Here the biaxial strain in the (0001) plane is varied until the density of Ge3N4 (P6_3/m) comes to 5.335 g/cm³, allowing 0.008 g/cm³ either way. Each run is a PET-OMAD-S calculation in UPET 0.3.1. Of all the settings one might want, only -1, -0.5, 0, +0.5 and +1 % can actually be computed.

Starting at 0 %, the calculation gives 5.254 g/cm³.

So far the result is too low, and because stretching a crystal usually lowers its density, the search moves to −0.5 %. That run gives 5.295 g/cm³.

A straight line through the last two runs reaches the target at about −0.99 %. The nearest available setting is −1 %, which gives 5.335 g/cm³.

That falls within the tolerance around the target, which ends the search.